# Tuning the minimum direct gap of Cs2Tl2I3Cl3 (R3m) by biaxial strain in the (0001) plane

For Cs2Tl2I3Cl3 (R3m), the question was at which biaxial strain in the (0001) plane its minimum direct gap would equal 1.56 eV, to within 0.01 eV. Runs with HSE06@PBE in GPAW were made to answer it. Relaxation of the crystal structures had been carried out beforehand with PBEsol. Runs could be performed only at -1, -0.5, 0, +0.5 and +1 %.

At +0.5 %, the first run gave 1.72 eV. The value was too high. Since one run alone did not show which way to go, a second run followed at +1 %, giving 1.77 eV.

A straight line through the last two runs reached the target at about -1.10 %. The nearest available setting was -1 %, which gave 1.57 eV. That value was close enough to 1.56 eV, and no further runs were made. In total the search took three runs.